At which share of N replaced by P does BN (Fmm2) attain a volume per atom of 15.101 Å³, to within 0.400 Å³? This was determined from LDA calculations performed with GPAW. Calculations are available only at the following settings: 0, 25, 50, 75 and 100 %.

The search started at 25 % with a result of 10.420 Å³. The result is too low. Because one run does not reveal the trend, a further calculation at 75 % was carried out, giving 13.929 Å³.

A straight line through the last two runs reaches the target at about 92 %. The nearest available setting, 100 %, gives 15.903 Å³. Neither 75 % nor 100 %, although adjacent and bracketing the target of 15.101 Å³, yields a result within the tolerance. The closest is obtained with 100 %, at 15.903 Å³. A linear estimate between the two results gives about 90 % for the point at which the target would be met.